Which biaxial strain in the (10-10) plane brings the strain normal to the plane of Nb2AlN (P6_3/mmc) to 1.496 %, within 0.300 %, can be answered with MACE-MPA-0 calculations in MACE, and that is what was done here. The choice is restricted to -2.4, -1.2, +1.2 and +2.4 %, since those are the only settings at which runs can be made.

The search begins at +1.2 %, which gives -1.517 %. Because a crystal that is stretched in a plane usually gets thinner across it, a result that is too low points toward -2.4 %. Running that setting gives 2.900 %.

Drawing a straight line through the two most recent points puts the target near -1.3 %, so the next run is at -1.2 %, the closest setting available, and it yields 1.483 %. That falls within the tolerance, so no further runs are needed.

To keep track of everything, I have put all the runs in one table, in the order they were done.

```
strain (%)  normal strain (%)
1.2                    -1.517
-2.4                    2.900
-1.2                    1.483
```